Among 11 single layers, a crystal with an electron affinity of 4.77 eV, within 0.06 eV, is sought. Candidates are calculated one after the other with LDA in PySCF. Prior to these calculations, all structures were relaxed with rVV10. Values of band gap from earlier calculations are given below for each candidate.

| candidate | band gap (eV) |
|---|---|
| PtSnSe4 | 0.8 |
| GeS | 1.6 |
| GeSnBi4S8 | 0.6 |
| BAs | 0.8 |
| WTe2 | 1.0 |
| SnSb2Te4 | 0.6 |
| AlN | 3.0 |
| MgCl2 | 5.7 |
| Sb2Se3 | 0.7 |
| WSe2 | 1.5 |
| Ge2SeS | 1.3 |

Earlier results for single layers show that those with a larger band gap mostly have a smaller electron affinity. This trend is used to guide the choice of candidates.

A first calculation was made for GeSnBi4S8, giving 5.77 eV. Since the result was too high, AlN was chosen next for its larger band gap of 3.0 eV. A value of 2.61 eV was obtained. A straight line through the last two results puts the target at a band gap of about 1.4 eV. Of the remaining candidates, Ge2SeS comes nearest (1.3 eV), and it gave 3.93 eV. The value is too low. The search moves to a smaller band gap. For Sb2Se3, with 0.7 eV, the result is 4.74 eV. The target of 4.77 eV is met by this crystal, so the search is ended here.